### Mean nearest-neighbour distance of SiGe5N8 (Pm) as a function of biaxial strain in the (010) plane

For SiGe5N8 (Pm), the biaxial strain in the (010) plane is to be found at which the mean nearest-neighbour distance equals 1.7913 Å to within 0.0010 Å. The question is answered by calculations with PET-OMAD-S+D3(BJ), using UPET. No settings other than -3, -2, -1 and 0 % were considered in the calculations.

The value obtained in the first run, at 0 %, is 1.7996 Å. The next run used −2 %, which gave 1.7834 Å. This setting was chosen on the side indicated by physics, since stretching a crystal usually moves its atoms apart and the preceding value was too high. The target is estimated at about −1.0 % by a straight line through the two latest runs. The nearest setting that can be used is −1 %, and it gives 1.7917 Å. This value lies within the tolerance, so the search was concluded after three runs.